Using PET-OMat-S in UPET 0.3.1, we calculate the mean nearest-neighbour distance of 10 crystals that contain boron one after another until one reaches 2.27 Å within 0.03 Å.

The table below lists the mean atomic mass of each candidate, which is known beforehand.

```json
[
  {"candidate": "Hf5NbB4 (P4/m)", "mean atomic mass (u)": 102.86},
  {"candidate": "AlIn3B2N6 (P31m)", "mean atomic mass (u)": 39.76},
  {"candidate": "Fe2CoPtB2 (Pma2)", "mean atomic mass (u)": 64.55},
  {"candidate": "La4B2N5 (C2/m)", "mean atomic mass (u)": 58.84},
  {"candidate": "Al2InB2N5 (R3m)", "mean atomic mass (u)": 26.04},
  {"candidate": "Sc2AlB5N8 (Cm)", "mean atomic mass (u)": 17.69},
  {"candidate": "LaLuIr6B4 (P6/mmm)", "mean atomic mass (u)": 125.87},
  {"candidate": "In3B2As5 (R3m)", "mean atomic mass (u)": 74.07},
  {"candidate": "WB2 (P6_3/mmc)", "mean atomic mass (u)": 68.49},
  {"candidate": "FeBO3 (R-3c)", "mean atomic mass (u)": 22.93}
]
```

The choice follows a trend from earlier results for crystals that contain boron: those with a higher mean atomic mass mostly show a larger mean nearest-neighbour distance.

A first calculation for Sc2AlB5N8 gives 1.57 Å.

To bring the value up, we select Hf5NbB4, whose mean atomic mass of 102.86 u is higher, and obtain 2.28 Å.

This crystal therefore matches the target of 2.27 Å, and the search stops after two runs.